Searching crystals that contain nickel for a target bulk modulus

We want to find, among 11 crystals that contain nickel, one with a bulk modulus of 146 GPa give or take 5 GPa. Each candidate is calculated in turn using UPET 0.3.1 with PET-OMat-S. From earlier calculations, the formation energy of every candidate is already known:

```
candidate    structure  formation energy (eV/atom)
TiNiGePb        Pmn2_1                      −0.211
MnInNiCu        P4/mmm                      −0.022
TiAl4Ni           Amm2                      −0.382
Ni3CuAu2Sn6      P-3m1                      −0.202
Mn2FeNi4Pt        Pmm2                      −0.138
Ni2AuSn         P4/mmm                      −0.106
NiRhRu            P3m1                       0.095
Co2NiTe4        spinel                      −0.212
NiCu2Ru         P4/mmm                       0.288
BaNiIr2            R3m                      −0.127
Ni3Pd2PtRu2       Pmm2                       0.169
```

In earlier results for crystals that contain nickel, the bulk modulus was mostly higher where the formation energy was higher. We use that to pick the next candidate. Our first calculation is for Ni3Pd2PtRu2, with a result of 206 GPa. The result is above the target. Next is Ni2AuSn, whose formation energy is lower at −0.106 eV/atom, and it comes out at 145 GPa. This crystal meets the target within the tolerance. The search took two runs in total.